# Matching a set band gap within a group of crystals of space group I-4

Calculations with LDA in Quantum ESPRESSO search 11 crystals of space group I-4 for a band gap of 3.525 eV, within 0.200 eV. One candidate is calculated at a time. Earlier calculations provide the mean nearest-neighbour distance of all candidates. They are collected in the table below.

| candidate | mean nearest-neighbour distance (Å) |
|---|---|
| BPO4 | 1.4676 |
| SiGe5N8 | 1.7941 |
| GaPO4 | 1.5805 |
| AlPO4 | 1.5614 |
| AlInHgSe4 | 2.4542 |
| HfSi5N8 | 1.7428 |
| Si5GeN8 | 1.7350 |
| ZnAlCdAgS4 | 2.3119 |
| Ga2HgS4 | 2.3042 |
| AlCu2BSe4 | 2.1774 |
| AlGaHgS4 | 2.2923 |

For crystals of space group I-4, earlier results link a larger mean nearest-neighbour distance with a smaller band gap in most cases. The choice of the next candidate followed this rule. The search begins with AlCu2BSe4, which gives 1.477 eV. The result is too low. The next crystal, SiGe5N8, has a smaller mean nearest-neighbour distance of 1.7941 Å. It yields 2.511 eV. This is too low. A crystal with a smaller mean nearest-neighbour distance is next. This is GaPO4, with a mean nearest-neighbour distance of 1.5805 Å. It gives 4.840 eV. A linear estimate from the last two results gives a mean nearest-neighbour distance of about 1.7011 Å. The closest remaining crystal is Si5GeN8, at 1.7350 Å. Its result is 3.698 eV. This crystal is therefore the one sought.